Adjusting biaxial strain in the (010) plane to reach a target effective hole mass in WMo3Se8 (Pmm2)

This search looks for the biaxial strain in the (010) plane that brings the effective hole mass of WMo3Se8 (Pmm2) to 0.936 mₑ within 0.009 mₑ. All runs use GFN1-xTB in tblite. For now, the runs are limited to the settings -1.5, -0.75, 0, +0.75 and +1.5 %.

The search begins at +1.5 %, which gives 0.914 mₑ.

Too low at the extreme setting means the remaining settings are all on one side. The next run uses 0 % and returns 0.970 mₑ.

Using a straight line through the two latest results gives about +0.91 %, and the run at +0.75 %, the nearest setting, gives 0.936 mₑ.

Being within the tolerance, this result concludes the search.

Listed here, in the order they were made, are all the runs covered in this report.

```
strain (%)  hole mass (mₑ)
1.5                  0.914
0                    0.970
0.75                 0.936
```